**Control of the shear modulus of VB2 (P6/mmm) by pressure**

This search seeks the pressure at which the shear modulus of VB2 (P6/mmm) equals 247.56 GPa within 1.00 GPa, computed with PET-OMAD-S in UPET 0.3.1. The accessible settings are restricted to 0, 5, 10 and 15 GPa.

Starting at 5 GPa gives 240.70 GPa. The result lies below the target. To find the direction, we calculate at 10 GPa and obtain 248.02 GPa. After two runs, the result at 10 GPa, 248.02 GPa, matches the target.